At what biaxial strain in the (10-10) plane does the mean nearest-neighbour distance of Al2GaSb3 (P3m1) reach 2.6924 Å, within 0.0006 Å? Calculations with PBE+SOC in the unnamed plane-wave code answer this. The settings that can be computed are 0, +0.8, +1.6 and +2.4 %.

At +1.6 %, the first result is 2.7001 Å. The last result was too high. The choice of the next setting follows from the fact that stretching a crystal usually moves its atoms apart. That setting is 0 %. It yields 2.6921 Å.

This is within the tolerance of the target. The search ends. By interpolation, exactly 2.6924 Å corresponds to about +0.060 %.